Finding the strain along [010] under uniaxial stress that gives SnSeS (C2/m) a target volume per atom

The task is to find the strain along [010] under uniaxial stress at which SnSeS (C2/m) has a volume per atom of 23.463 Å³, within 0.010 Å³. Calculations with LDA in SIESTA 5.4.2 provide the answer. Only the settings -2, -1, 0, +1 and +2 % are available for runs.

At 0 %, the first calculation yields 23.503 Å³. So far the result is too high. We know that stretching a crystal usually gives it more volume. This tells us which side to search, and the next run uses −1 %, which gives 23.434 Å³. None of the available settings works. The results for −1 % and 0 % enclose the target of 23.463 Å³, and both lie outside the tolerance. Of the two, −1 % comes closest with 23.434 Å³. A linear estimate places the target at about −0.6 %.